Among 13 crystals that contain carbon, we look for a minimum direct gap of 1.1 eV, within 0.1 eV. Calculations with PBE in VASP test the candidates one after another.

We start from earlier calculations. They give the following mean nearest-neighbour distance for the candidates.

```
candidate  structure  mean nearest-neighbour distance (Å)
Si2GeC3       P6_3mc                                 1.91
GeC4             R3m                                 1.64
Zn6TeCN2      Pmn2_1                                 1.98
Si6GeC5         P31m                                 1.95
Ti2CO6          C222                                 1.58
Cd4CF4        I4/mmm                                 2.31
Si6GeC7          R3m                                 1.90
SnC              R3m                                 2.20
CO2         P4_12_12                                 1.38
Na4PbTeC         R3m                                 2.68
GeC           P6_3mc                                 1.99
Si3Pb2C5        P3m1                                 1.98
Rb2PtC2        P-3m1                                 2.19
```

We can use a trend here. Earlier results for crystals that contain carbon show that the minimum direct gap is mostly smaller where the mean nearest-neighbour distance is larger. This points to the next candidate. The first candidate is SnC. Its minimum direct gap comes out at 0.7 eV. Too low. We move to a smaller mean nearest-neighbour distance and pick Rb2PtC2 (2.19 Å). The result is 1.1 eV. This is within the tolerance. It is the crystal we were looking for.